Using UPET 0.3.1 with PET-OMat-S, we search for the share of Pb replaced by Sn that brings the lattice parameter b of MgPbSeS (R3m) to 4.0042 Å within 0.0020 Å. Runs can be carried out only at 0, 33.3, 66.7 and 100 %, with no intermediate settings.

Starting from 33.3 %, the calculation gives 4.0166 Å. This is too high, and one run does not show which direction lowers it. A second run at 0 % gives 4.0275 Å. Linear estimation from the two latest runs gives about 71 %. The nearest available setting is 66.7 %, which returns 4.0051 Å. This value falls inside the tolerance, which concludes the search.